Using UPET 0.3.1 with PET-OMat-S, I determine which of 10 crystals that contain palladium has a Debye temperature of 443 K, to within 8 K, by calculating one candidate after another.

Known values of the mean nearest-neighbour distance, from earlier calculations, for each candidate:

| candidate | structure | mean nearest-neighbour distance (Å) |
|---|---|---|
| Fe6CoPd | Amm2 | 2.48 |
| Fe6CoNi2Pd2Pt | Cm | 2.55 |
| Cu2AuPdSn2 | I4mm | 2.69 |
| Ta2Ni5Pd5 | Pmmm | 2.64 |
| Fe3Pd2Pt | P4/mmm | 2.69 |
| MnFe6PdPt2 | P4mm | 2.56 |
| FeNiPd2 | P2/m | 2.61 |
| Co7Pd | Fmmm | 2.46 |
| In2Pd9Sn | P-3m1 | 2.85 |
| Ni3PdSi4 | Pm | 2.32 |

I guide the choice by a trend seen in earlier results for crystals that contain palladium: those with a larger mean nearest-neighbour distance mostly have a lower Debye temperature.

Run 1: Fe6CoPd, with a Debye temperature of 420 K. The value is below the target. I move to Co7Pd, whose mean nearest-neighbour distance is smaller (2.46 Å), and obtain 444 K. This is the crystal sought. The search is complete.